The task here is to find the biaxial strain in the (10-10) plane at which Ru (hcp) has a mean nearest-neighbour distance of 2.615 Å, allowing 0.003 Å either way. The calculations use PET-OMAD-S in UPET 0.3.1. The settings at which I am able to carry out runs are -1.5, -0.75, 0, +0.75 and +1.5 %.

A run at +1.5 % comes first, and it yields 2.648 Å.

My result is too high at this point. Since stretching a crystal usually moves its atoms apart, the next setting should be 0 %. It gives 2.630 Å.

Fitting a straight line through the two latest runs, I estimate -1.25 %. At -1.5 %, the closest setting available, the value is 2.598 Å.

A straight line through the last two runs reaches the target at about -0.70 %. The nearest setting available is -0.75 %, which gives 2.614 Å.

That meets the tolerance, and the search is complete.